## Searching among crystals of space group I4_1/amd that contain silicon for a target density

We want a crystal with a density of 4.975 g/cm³, within 0.080 g/cm³, from a list of 9 crystals of space group I4_1/amd that contain silicon. Method: r2SCAN, program: VASP, one candidate per run.

Known mean atomic mass values for the candidates:

| candidate | mean atomic mass (u) |
|---|---|
| SiGe2 | 57.8 |
| ZrSiSe4 | 72.5 |
| VWSi4 | 57.9 |
| LaSi2 | 65.0 |
| Si2Ge | 42.9 |
| ZrSiO4 | 30.6 |
| Si | 28.1 |
| Si2C | 22.7 |
| ZrSiS4 | 41.3 |

Among crystals of space group I4_1/amd that contain silicon, a higher mean atomic mass mostly goes with a higher density in earlier results. We use that to guide the choice.

Run 1 is ZrSiS4, and the density comes out as 3.226 g/cm³.

Too low, so we chose LaSi2, with a higher mean atomic mass of 65.0 u. It gives 4.955 g/cm³.

That matches 4.975 g/cm³ within the tolerance, so this is our crystal.